The question is which of 10 films that contain aluminium reaches an electron affinity of 4.13 eV, to within 0.02 eV. Each candidate is calculated in turn using PBE+D4 in CP2K. The calculations used crystal structures that had been relaxed beforehand with PBE. Earlier calculations give the following values of band gap for the candidates.

```
candidate           crystal structure                     film  band gap (eV)
AlN(10-10)                   wurtzite                   10.8 Å          2.690
Al8SbAs4P2N(11-20)                  –    8 Å, N at the surface          1.245
Al9As2PN6(100)                      –   10 Å, P at the surface          1.296
Al2CS(11-20)                     R-3m                    6.4 Å          0.473
Al9SbAs2N6(100)                     –  10 Å, Sb at the surface          1.315
AlAs(110)                 zinc blende                   10.1 Å          0.819
AlGa4P5(100)                     Imm2                    7.8 Å          1.386
Al3AsN2(100)                        –  10 Å, As at the surface          1.326
Al4SbAsP2(010)                     Cm                    8.1 Å          1.148
Al4GaP5(11-20)                    R3m                    3.9 Å          2.269
```

The choice was guided by earlier results for films that contain aluminium, among which those with a larger band gap mostly have a smaller electron affinity. Starting with AlN(10-10), the calculated electron affinity is 2.91 eV. The value lies below the target. The next candidate, AlAs(110), has a smaller band gap of 0.819 eV and gives 4.57 eV. From a straight line through the last two results, the target should lie at a band gap of about 1.315 eV. Al9SbAs2N6(100), at 1.315 eV, is the nearest of those left and gives 3.86 eV. The last two results give a linear estimate of about 1.126 eV for the band gap. Among the candidates left, Al4SbAsP2(010) is closest with 1.148 eV, and its result is 4.30 eV. A linear estimate from the last two results points to a band gap of about 1.213 eV. The closest remaining candidate is Al8SbAs4P2N(11-20), with 1.245 eV, which gives 4.01 eV. The target was 4.13 eV. Judging by the results and the guiding rule, this requires a band gap from 1.148 eV to 1.245 eV. No candidate left to try has a value in this window, so the search stops. The nearest value found was 4.01 eV, for Al8SbAs4P2N(11-20).